Calculations with PBEsol in VASP are used to identify the biaxial strain in the (0001) plane that brings the volume per atom of Hg2AsI (R3m) to 33.57 Å³, within 0.08 Å³. Only the settings -1.6, -0.8, 0, +0.8 and +1.6 % are accessible to calculation.

The search begins at 0 %, where the result is 33.42 Å³. It is known that stretching a crystal usually gives it more volume. As the value at this stage is too low, the search proceeds to +0.8 %, which gives 33.80 Å³. The settings 0 % and +0.8 % are adjacent among those available, and the target of 33.57 Å³ lies between their results, yet neither result falls within the tolerance. The closer of the two is 0 %, with 33.42 Å³. Linear interpolation between the two results places the target at about +0.32 %.